**A crystal with a set band gap, sought among crystals that contain gallium**

Using r2SCAN in VASP, we calculate the band gap of one candidate after another from 13 crystals that contain gallium until one comes within 0.200 eV of 1.312 eV. The crystal structures had been relaxed beforehand with another method, PBEsol.

The candidates, with their known mean atomic mass, are listed in the following table.

\begin{tabular}{lr}
\hline
candidate & mean atomic mass (u) \\
\hline
GaIn3As4 (Pmm2) & 89.23 \\
Zn3GaNi3Pb (Amm2) & 81.14 \\
Zr3Ga2 (P4/mbm) & 82.62 \\
Sc2AlGaN4 (I4/mmm) & 30.33 \\
GaHgO2 (P6\_3/mmc) & 75.58 \\
VGaGe2 (R3m) & 66.48 \\
ScNbGa2 (Pmm2) & 69.33 \\
GaAlP2 (Pm) & 39.66 \\
AlGaO3 (R3c) & 28.94 \\
GaInSbAs (Pmm2) & 95.31 \\
ScGaCu2O4 (P-3m1) & 38.22 \\
Y2AlGaO6 (R3) & 37.05 \\
AlGaIn4N6 (P3m1) & 53.34 \\
\hline
\end{tabular}

Among crystals that contain gallium, a higher mean atomic mass has mostly gone together with a smaller band gap in earlier results, and this is used to choose among the candidates.

1. We start with Zr3Ga2. Its band gap is 0.000 eV.
2. The result is below the target. We therefore move to a lower mean atomic mass and take VGaGe2 (66.48 u), which gives 0.000 eV.
3. As the result lies below the target, the next choice is AlGaIn4N6, with a lower mean atomic mass of 53.34 u. It gives 0.625 eV.
4. The last two results, taken on a straight line, point to a mean atomic mass of about 38.90 u. We therefore take ScGaCu2O4, whose mean atomic mass of 38.22 u is nearest, and obtain 1.405 eV.

The result fits the target, so this is the crystal in question. In all, four runs were made.